Finding the pressure that sets the mean nearest-neighbour distance of KScSn2O6 (Amm2)

The task is to find the pressure at which KScSn2O6 (Amm2) has a mean nearest-neighbour distance of 2.0947 Å, within 0.0030 Å. Each trial is a PET-OMat-S+D3(BJ) calculation in UPET. The calculations can be carried out only at the following settings: 0, 4, 8 and 16 GPa.

At 8 GPa the calculation gives 2.0780 Å.

Our value is too low at this stage. Since pressure usually brings the atoms closer together, the next setting to try is 0 GPa, and it gives 2.1030 Å.

A straight line through the last two runs reaches the target at about 2.7 GPa. The nearest available setting is 4 GPa, which gives 2.0899 Å.

No available setting meets the tolerance. The target, 2.0947 Å, falls between the results at the neighbouring settings 0 GPa and 4 GPa, and the nearer of them is 4 GPa, giving 2.0899 Å. Interpolating linearly between the two, we would reach the target at roughly 2.5 GPa.